14 crystals of space group P2_1/c that contain oxygen are candidates. Target formation energy: -1.305 eV/atom, within 0.080 eV/atom. Each is calculated in turn with SevenNet-0 in SevenNet.

The mean nearest-neighbour distance of each candidate is known from earlier calculations.

\begin{tabular}{lr}
\hline
candidate & mean nearest-neighbour distance (Å) \\
\hline
NbAlO4 & 1.904 \\
Mg3As2O8 & 1.786 \\
Mg3N2O8 & 1.530 \\
HfSnO4 & 2.090 \\
SiGeO4 & 1.798 \\
BiSbO4 & 2.013 \\
TiO2 & 1.915 \\
Na2CuSi2O6 & 1.779 \\
La2MgTiO6 & 2.078 \\
TaNbO4 & 2.032 \\
LaTaO4 & 2.033 \\
HfNbO4 & 2.078 \\
ZrO2 & 2.110 \\
Na2TaSbO6 & 2.075 \\
\hline
\end{tabular}

In earlier results for crystals of space group P2_1/c that contain oxygen, the formation energy is mostly lower when the mean nearest-neighbour distance is larger. This is used to pick candidates.

Beginning with SiGeO4, the result is -2.126 eV/atom.

The result is too low, so Na2CuSi2O6 follows, its mean nearest-neighbour distance smaller at 1.779 Å. Result -2.156 eV/atom.

The result for Na2CuSi2O6 goes the wrong way. Mean nearest-neighbour distance does not decide everything. Search goes on. Since the value was too low, Mg3N2O8 was calculated next, as its mean nearest-neighbour distance of 1.530 Å was smaller. The result was -1.256 eV/atom.

-1.256 eV/atom for Mg3N2O8 meets the target of -1.305 eV/atom, after three runs.